Which of 9 crystals of space group Pm that contain lead has a density of 6.14 g/cm³, within 0.06 g/cm³? Candidates are calculated one after another with GFN1-xTB in tblite 0.8.0.

Known values of mean atomic mass for all candidates are listed below.

```
candidate	mean atomic mass (u)
Si3Ge2PbC2	58
Ge6SnPb	95
HfSi4PbN8	44
Si5PbN8	33
Ge3Sn4Pb	112
Si16Ge2SnPb	46
Si5Sn2Pb	73
SiGe4Sn2Pb	95
Si2PbN4	46
```

In earlier results for crystals of space group Pm that contain lead, crystals whose mean atomic mass is higher mostly had a higher density. The search follows this rule within the family.

1. The search opens with Ge6SnPb, whose density comes out as 5.82 g/cm³.
2. With the result too low, Ge3Sn4Pb is chosen for its higher mean atomic mass of 112 u. It returns 6.14 g/cm³.

Here the crystal that was looked for is found, and no further candidates are needed.